We are looking for a minimum direct gap of 2.78 eV, within 0.10 eV, among 11 crystals that contain gallium. The minimum direct gap is calculated for one crystal at a time, with PBEsol+D3 in GPAW. Keep in mind that the geometries come from an earlier relaxation with PBE. The table below gives the mean atomic mass of each candidate, which is known beforehand.

```
candidate,structure,mean atomic mass (u)
Lu2AlGaO6,Cm,54.3
AlGa5N6,P3m1,38.3
AlGaO3,R32,28.9
AlGa2InO6,Cm,37.7
Ga3InO6,Cm,42.0
GaSbO4,P3_121,42.6
GaPO4,P3_121,27.4
Ga2CdSe4,I-4,81.1
GaBiO4,P3_121,57.1
GaAlN2,Pmn2_1,31.2
GaAlAs2,P-4m2,61.6
```

Earlier results for crystals that contain gallium show that those with a higher mean atomic mass mostly have a smaller minimum direct gap. We use this to guide the choice.

Our first calculation is for AlGa2InO6, and it gives a minimum direct gap of 2.09 eV. Since the result is too low, GaPO4 comes next. Its mean atomic mass of 27.4 u is lower. The calculation gives 4.49 eV. The last two results define a straight line that meets the target at a mean atomic mass of around 34.7 u. The nearest remaining crystal is GaAlN2 (31.2 u), which gives 2.78 eV. The calculation for GaAlN2 gives 2.78 eV, which meets the target of 2.78 eV. In all, the search needed three runs.